## Search for a given minimum direct gap among crystals of space group Imma

The aim is to identify, among 9 crystals of space group Imma, a crystal whose minimum direct gap is 5.804 eV within 0.080 eV. Calculations with PBE0@PBE in GPAW 26.7.0 are performed on one candidate at a time. The atomic positions and cell shapes were taken from earlier relaxations carried out with r2SCAN. The candidates and their known values of the mean atomic mass are presented in the following table.

```
candidate,mean atomic mass (u)
HfSnS4,71
ZnAlGaO4,32
HfSi2N4,42
AlInO3,38
WMoO6,47
AgBiI4,137
Si2GeN4,26
Si2SnN4,33
ZnAlInO4,39
```

The choice of candidates rests on earlier findings for crystals of space group Imma, according to which their mean atomic masses and minimum direct gaps mostly vary in opposite directions.

The initial candidate, AgBiI4, gives a value of 2.949 eV.

Because this value is below the target, the next calculation concerns WMoO6, whose mean atomic mass is lower, at 47 u. It returns 2.400 eV.

The calculation for WMoO6 departs from the target rather than approaching it. This indicates that other factors besides the mean atomic mass play a part. The search goes on. As the result is too low, ZnAlGaO4 is chosen next, its mean atomic mass of 32 u being lower. It produces 5.854 eV.

This crystal thus satisfies the condition of the search, which ends here.